The question is which of 12 crystals of space group Pm reaches a mean nearest-neighbour distance of 2.5282 Å, with a tolerance of 0.0300 Å. Candidates are calculated individually with PET-OMat-S in UPET.

The mean atomic mass is already known for every candidate and is listed below.

| candidate | mean atomic mass (u) |
|---|---|
| Zn5HgS6 | 60.0 |
| CoPd4PtGe3 | 99.7 |
| ScAlIn2N4 | 44.7 |
| ZrSiGe3SnN8 | 40.6 |
| MgZn3Se2S2 | 55.3 |
| Zr4Pd3PtSi4 | 82.6 |
| TiCoPt2Si4 | 76.2 |
| Hf3Ni4Si | 99.8 |
| AlGaIn4Sb6 | 107.2 |
| Hf2TiVO8 | 48.6 |
| Ta2Nb2Si3Ge | 88.1 |
| TaSi3Ge2C2 | 54.3 |

To steer the search, the trend from earlier results for crystals of space group Pm is used. Where the mean atomic mass is higher, the mean nearest-neighbour distance is mostly larger as well. Hf2TiVO8 is calculated first and gives 1.8854 Å. Below target. Next is CoPd4PtGe3, chosen for its higher mean atomic mass (99.7 u), with the result 2.5229 Å. The calculation for CoPd4PtGe3 gives 2.5229 Å, which meets the target of 2.5282 Å after two runs.